Which of 12 crystals of two elements has a volume per atom of 23.9 Å³, within 0.7 Å³? The volume per atom is calculated for one candidate at a time, with revTPSS in VASP. For every candidate, the mean atomic mass is known in advance:

| candidate | structure | mean atomic mass (u) |
|---|---|---|
| Te2Br | antifluorite | 111.7 |
| TaS2 | CdI2 type | 81.7 |
| GaF | zinc blende | 44.4 |
| CuO | P4/mmm | 39.8 |
| NiP | zinc blende | 44.8 |
| AgAu | P4/mmm | 152.4 |
| YTe | rock salt | 108.3 |
| CuO | WC type | 39.8 |
| PbSe | rock salt | 143.1 |
| PrZn | CsCl type | 103.1 |
| MgSe | zinc blende | 51.6 |
| ZnS | wurtzite | 48.7 |

We can use a trend here. Earlier results for crystals of two elements show that the volume per atom is mostly larger where the mean atomic mass is higher. This points to the next candidate. The first candidate is YTe. Its volume per atom comes out at 28.8 Å³. That is too high. So a crystal with a lower mean atomic mass comes next: TaS2, whose mean atomic mass is 81.7 u. It gives 19.9 Å³. Linear estimate: mean atomic mass near 93.7 u. Of the remaining crystals, PrZn is closest (103.1 u). The calculation gives 23.6 Å³. It meets the tolerance. This crystal is the answer, found after three runs.